The mean nearest-neighbour distance of Si5Ge3 (Pmm2) as a function of biaxial strain in the (001) plane

Target: a mean nearest-neighbour distance of 2.3933 Å for Si5Ge3 (Pmm2), within 0.0010 Å. Setting: biaxial strain in the (001) plane. Method: PBEsol in GPAW. Calculations are available only at 0, +1, +2 and +3 %.

We start at 0 %. This gives 2.3831 Å. Because stretching a crystal usually moves its atoms apart, a result that is too low points to +1 %. That setting gives 2.3929 Å. The target is reached within the tolerance. In total, two runs were made.